## Selecting one of the films that contain aluminium by its ionisation energy

The task is to find, among 14 films that contain aluminium, one with an ionisation energy of 5.84 eV ± 0.08 eV. Candidates are calculated one by one with LDA in SIESTA 5.4.2. The crystal structures used here were relaxed beforehand with PBE. The table below gives the band gap of each candidate, taken from earlier calculations.

```
candidate,crystal structure,film,band gap (eV)
Al5As2P3(11-20),R3m,4.0 Å,2.1
Al2InP2N(11-20),P3m1,3.7 Å,2.0
Al4SiO8(001),C2/m,14.8 Å,2.4
AlGaO3(100),C2/m,17.7 Å,2.9
Al6SbAs4P(010),Cm,12.3 Å,0.9
AlGaSbP(11-20),R3m,6.2 Å,0.2
Al2InSb2As(11-20),P3m1,6.6 Å,0.3
InAlSb2(11-20),R3m,4.5 Å,1.2
AlGaAsN(11-20),R3m,7.1 Å,0.8
AlGaTlP3(010),Imm2,8.0 Å,1.1
Al5AsP4(100),I-4,8.8 Å,0.5
HfAl2PbO6(11-20),P-3m1,7.0 Å,1.8
Al2GaAs3(100),Imm2,4.1 Å,1.9
AlInCu2Se4(11-20),P-3m1,5.9 Å,1.0
```

Earlier results for films that contain aluminium show that a larger band gap mostly goes with a higher ionisation energy. This guides the choice among the candidates. The search starts with HfAl2PbO6(11-20). The result is 4.97 eV. Since this falls short of the target, the search moves to a larger band gap. AlGaO3(100) has 2.9 eV and gives 7.21 eV. A linear estimate from the last two results gives a band gap of about 2.2 eV. The nearest remaining candidate is Al5As2P3(11-20), with 2.1 eV. Its result is 5.94 eV. The linear estimate from the last two results is a band gap of about 2.0 eV. Among the remaining candidates, Al2InP2N(11-20) is nearest, with 2.0 eV. The result is 5.83 eV. This is the crystal sought. The search took four runs.